We want the strain along [11-20] under uniaxial stress at which Bi2Te2S (R-3m) has a mean nearest-neighbour distance of 3.063 Å, to within 0.001 Å. The runs below use rVV10 in the unnamed code. Only the settings -3, -2, -1 and 0 % can be used here, so any value in between has to be judged from these runs.

At 0 %, the result is 3.070 Å. The current value is too high, and stretching a crystal usually moves its atoms apart. This points to -2 % as the next setting. The run gives 3.058 Å. Fitting a straight line to the last two runs gives about -1.2 %. The nearest available setting, -1 %, yields 3.064 Å. This falls inside the tolerance, so no further runs are needed. In total the search took three runs.